The question here is at which biaxial strain in the (001) plane the volume per atom of Si2Ge4SnPb (I-4) reaches 26.043 Å³, within 0.050 Å³. It is answered with GFN1-xTB calculations in tblite 0.8.0. For this question the available runs cover -2, -1, 0, +1 and +2 % only.

Starting at +2 %, the calculation gives 26.529 Å³.

The value so far is too high, and since stretching a crystal usually gives it more volume, the next setting to try is +1 %, which gives 26.302 Å³.

A straight line through the last two runs reaches the target at about -0.1 %. The nearest available setting is 0 %, which gives 26.073 Å³.

This meets the target of 26.043 Å³ within the tolerance, and the search is complete.